Among 13 crystals of space group Pmm2, a crystal with a maximum zone-centre phonon frequency without LO shift of 156.52 cm⁻¹ ± 20.00 cm⁻¹ is sought. Candidates are calculated one by one with PBEsol in the unnamed plane-wave code. Known mean atomic mass of the candidates:

| candidate | mean atomic mass (u) |
|---|---|
| AlAsPN | 36.72 |
| Ba2TaBiO6 | 76.06 |
| ZrHf3 | 156.67 |
| AlTlAsP | 84.31 |
| HfTi2MoN4 | 53.28 |
| Ca2TaBiO6 | 56.61 |
| ZrTiGePbO6 | 51.49 |
| SrCaAsI | 82.38 |
| Ti2SnPb3O9 | 65.34 |
| Zn3CdS4 | 54.60 |
| Sr2TaBiO6 | 66.12 |
| TaWMo2As4 | 107.05 |
| In3As2P | 87.55 |

Trend for crystals of space group Pmm2 from earlier results: higher mean atomic mass, mostly lower maximum zone-centre phonon frequency without LO shift. The search follows this trend.

1. Ba2TaBiO6 is taken first. Result: 773.40 cm⁻¹.
2. Too high. Moving to a higher mean atomic mass, ZrHf3 (156.67 u) is calculated next and gives 166.40 cm⁻¹.

With a deviation from 156.52 cm⁻¹ inside the tolerance, this crystal is the one sought.